The aim was to find the thickness of a film with (11-20) faces at which the mean nearest-neighbour distance of CaAlSi (P-6m2) reached 2.6904 Å, within 0.0010 Å. This was answered with PET-MAD-S 1.6 calculations in UPET. No runs were possible between or beyond the listed settings, which were 4.2, 6.3, 8.4 and 10.5 Å.

The run at 8.4 Å came first and gave 2.6865 Å. The result fell short of the target, but a single run gave no direction. A second run at 10.5 Å gave 2.6900 Å. This was within the tolerance, and the search ended after two runs.